# Adjusting the biaxial strain in the (0001) plane until Bi8Te9 (R-3m) has the required density

I looked for the biaxial strain in the (0001) plane at which the density of Bi8Te9 (R-3m) hits 7.955 g/cm³ (tolerance 0.010 g/cm³), using r2SCAN+D3(BJ) in the unnamed code. Runs are only available at -2, -1, 0, +1 and +2 %.

Starting at 0 %: 7.880 g/cm³. The value is too low, and since stretching a crystal usually lowers its density, the next run uses -1 %. It gives 7.948 g/cm³. That is within the tolerance, so the search stops here.